**Finding the right biaxial strain in the (100) plane for the band gap of Sr2PdO3 (Immm)**

In this part we want to find the biaxial strain in the (100) plane at which the band gap of Sr2PdO3 (Immm) reaches 0.549 eV, within 0.008 eV. To answer this we ran calculations with r2SCAN in VASP. Only the settings -1.5, -0.75, 0, +0.75 and +1.5 % were possible for the runs.

The first run, at 0 %, gives 0.532 eV.

The value is below the target, but from a single run we do not know in which direction to move. A second run at −0.75 % gives 0.571 eV. Neither −0.75 % nor 0 % gets within the tolerance of the target, even though 0.549 eV lies between their results and no setting lies between them. The best we have is 0 % at 0.532 eV. Interpolating linearly gives an estimate of about −0.33 %.